Which of 9 crystals that contain lithium has a volume per atom of 27.162 Å³, within 0.700 Å³? The volume per atom is calculated for one candidate at a time with MACE-MPA-0+D3(BJ) in MACE 0.3.16. Already available for all candidates is the mean atomic mass, listed here:

```json
[
  {"candidate": "Li3AsO4 (Pmn2_1)", "mean atomic mass (u)": 20.0},
  {"candidate": "LiAlTe2 (I-42d)", "mean atomic mass (u)": 72.3},
  {"candidate": "NaLiY2S4 (Cm)", "mean atomic mass (u)": 42.0},
  {"candidate": "SrCaLi8B4O12 (P2/m)", "mean atomic mass (u)": 16.1},
  {"candidate": "Li4I2O (I4/mmm)", "mean atomic mass (u)": 42.5},
  {"candidate": "LiInO2 (I4_1/amd)", "mean atomic mass (u)": 38.4},
  {"candidate": "LiH2N (I-4)", "mean atomic mass (u)": 5.7},
  {"candidate": "NaLiS2 (P6_3/mmc)", "mean atomic mass (u)": 23.5},
  {"candidate": "LiScTe4 (P2_1/c)", "mean atomic mass (u)": 93.7}
]
```

For crystals that contain lithium, earlier results suggest that the volume per atom is mostly larger where the mean atomic mass is higher. The choice of candidates follows this trend.

The calculation for LiInO2, the first candidate, gives 10.915 Å³. The result is below the target. The next candidate, LiScTe4, has a higher mean atomic mass of 93.7 u and gives 27.451 Å³. That matches the target of 27.162 Å³, and the search stops with this crystal.